KAg3Se2 (C2/m): the biaxial strain in the (010) plane required for a given density

For KAg3Se2 (C2/m), the biaxial strain in the (010) plane was sought at which the density equals 5.849 g/cm³, within 0.020 g/cm³. The answer was obtained from r2SCAN calculations in VASP 6.6.1. Calculations are restricted to the settings -1.5, 0, +1.5 and +3 %, and no others can be run.

The search was started at 0 %, where 5.960 g/cm³ was obtained.

It is known that stretching a crystal usually lowers its density. With the current value too high, the search was therefore moved to +1.5 %, where 5.848 g/cm³ was found.

This lies within the tolerance, and the search was stopped after two runs.